We search 9 crystals that contain tungsten for a formation energy of -0.486 eV/atom, within 0.090 eV/atom, calculating one candidate at a time with PBE in VASP 6.6.1. The table lists the mean atomic mass of each candidate, which we already know.

```
candidate	mean atomic mass (u)
Sm6Hf3NiW4 (P6_3/mmc)	159.41
MnCo2WP2 (Pmn2_1)	69.77
TaW7 (P-4m2)	183.48
WMo3O12 (Im-3m)	41.48
TaVWC2 (R3m)	87.95
WMoSi4 (P4/nmm)	65.36
W2TeO9 (Imma)	53.27
W3MoO12 (Im-3m)	52.47
TiWO5 (Pmma)	44.53
```

Earlier results on crystals that contain tungsten point to a trend: where the mean atomic mass is higher, the formation energy is mostly higher. This trend guides the choice. The first candidate is TaVWC2. It gives -0.384 eV/atom. We need a lower value, so we choose MnCo2WP2, with a lower mean atomic mass of 69.77 u. Its result is -0.532 eV/atom. MnCo2WP2 meets the target with -0.532 eV/atom, after two runs.